### Screening crystals that contain arsenic for a chosen band gap

Among 10 crystals that contain arsenic, I searched for one with a band gap within 0.050 eV of 1.081 eV, calculating the candidates one at a time with PBEsol in FLEUR MaX-R8.1. The structures used here were relaxed beforehand with PBE. I already had the mean atomic mass for each candidate, as given below.

```
candidate    structure  mean atomic mass (u)
CrAs         NiAs type                 63.46
BaMg2As2         P-3m1                 67.16
CaMg2As2         P-3m1                 47.71
EuCd2As2         P-3m1                105.32
B4Sb3As          P-43m                 60.43
GaIn3Sb2As2        R3m                100.94
Ga2AsP            P3m1                 61.34
SrMg2As2         P-3m1                 57.21
GaSbAs2            R3m                 85.33
Ga3In3As4P2       C222                 76.27
```

I relied on a trend seen in earlier results for crystals that contain arsenic: where the mean atomic mass is higher, the band gap mostly falls.

1. The first candidate is Ga3In3As4P2, and its band gap comes out as 0.000 eV.
2. Since the result is too low, the next candidate has a lower mean atomic mass. I chose CaMg2As2 (47.71 u), which gives 1.209 eV.
3. A straight line through the last two results puts the target at a mean atomic mass of about 50.73 u. Of the remaining candidates, SrMg2As2 comes nearest, at 57.21 u. It gives 1.291 eV.
4. The result for SrMg2As2 moved away from the target, against the rule of thumb, so the mean atomic mass is not all that counts. I continue the search. Since the result is too high, the next candidate has a higher mean atomic mass. I chose BaMg2As2 (67.16 u), which gives 1.057 eV.

I stopped at BaMg2As2, which gives 1.057 eV and so meets the target.